### Finding the right pressure for a target volume per atom in GaInN2 (P3m1)

Using PBEsol in VASP 6.6.1, I looked for the pressure at which the volume per atom of GaInN2 (P3m1) equals 12.903 Å³ to within 0.030 Å³. The settings available to me were limited to 0, 3, 6 and 9 GPa.

At 0 GPa, the result is 13.397 Å³.
So far the value was too high. It is well established that pressure lowers the volume per atom, so the next setting to try was 3 GPa, and it gave 13.149 Å³.
Fitting a straight line to the last two runs points to about 6.0 GPa. The nearest setting, 6 GPa, gives 12.923 Å³.
That result lies within the tolerance, so three runs were all it took.